**Which pressure gives Sn (diamond) the volume per atom I want**

At which pressure does the volume per atom of Sn (diamond) reach 31.7 Å³, within 0.2 Å³? I answered this with PET-OMAD-S calculations in UPET 0.3.1. The only settings available for runs are 0, 2, 4 and 6 GPa.

First run: 0 GPa, result 34.8 Å³. The result so far is too high. Since pressure lowers the volume per atom, I moved to 4 GPa, which gives 32.1 Å³.

Right direction, not far enough yet. Next is 6 GPa, giving 31.1 Å³. Between 4 GPa and 6 GPa there is no further setting to try, and neither result is close enough to 31.7 Å³. The nearer of the two is 4 GPa, at 32.1 Å³. If the result changed linearly between them, the target would be reached near 4.8 GPa.

Here are all the runs described above, in the order I made them.

| pressure (GPa) | volume per atom (Å³) |
|---|---|
| 0 | 34.8 |
| 4 | 32.1 |
| 6 | 31.1 |